The aim is to find the biaxial strain in the (001) plane at which the band gap of NaAlH4 (I4_1/a) equals 5.657 eV to within 0.010 eV. I use HSE06@PBE calculations carried out with GPAW. The geometries come from an earlier relaxation with PBE, not from the method used for the properties. The settings available to me were -4.5, -3, -1.5 and 0 %, and I have no results in between.

I begin at -1.5 %, where I find 5.750 eV.

This is too high, and a single run does not show which direction to take, so I run a second calculation at 0 %. It gives 5.794 eV.

From a linear estimate based on the last two runs, I expect the target near -4.7 %. I run the closest available setting, -4.5 %, and obtain 5.545 eV.

A straight line through the last two runs reaches the target at about -2.5 %. The nearest available setting is -3 %, which gives 5.657 eV.

This is close enough to 5.657 eV to meet the tolerance, and I stopped there.